We look for the biaxial strain in the (11-20) plane that gives Ba3SrTa2O9 (P-3m1) a density of 6.99 g/cm³, within 0.02 g/cm³. Each run is a SevenNet-l3i5 calculation in SevenNet. Runs were possible at a fixed set of settings only. These were -2, -1, 0, +1 and +2 %.

We start at +1 %. The result is 6.82 g/cm³.

It is known that stretching a crystal usually lowers its density. With the value too low, the search turns to 0 %. The result there is 6.91 g/cm³.

A linear estimate from the last two results points to about -0.9 %. We run the closest setting, -1 %, and get 7.00 g/cm³.

This is close enough to the target of 6.99 g/cm³. The search stops after three runs.

All of these runs are collected in the table below. They appear in the order they were made.

| strain (%) | density (g/cm³) |
|---|---|
| 1 | 6.82 |
| 0 | 6.91 |
| -1 | 7.00 |